### Search over pressure for a chosen Fermi velocity of ZnPbTeS (P4/mmm)

At which pressure does the Fermi velocity of ZnPbTeS (P4/mmm) come to 5.731 ×10⁵ m/s, within 0.010 ×10⁵ m/s? This was answered with PBEsol calculations in VASP. Runs were possible only at 0, 0.5, 1 and 1.5 GPa.

The search started at 0 GPa, which gave 5.633 ×10⁵ m/s. Run 1, at the end of the range, fell short of the target. The search therefore continued on the one remaining side with 1 GPa, which gave 5.821 ×10⁵ m/s. A straight line through the last two runs reached the target at about 0.52 GPa. The nearest available setting, 0.5 GPa, gave 5.730 ×10⁵ m/s. This was close enough to 5.731 ×10⁵ m/s to end the search. In total it took three runs.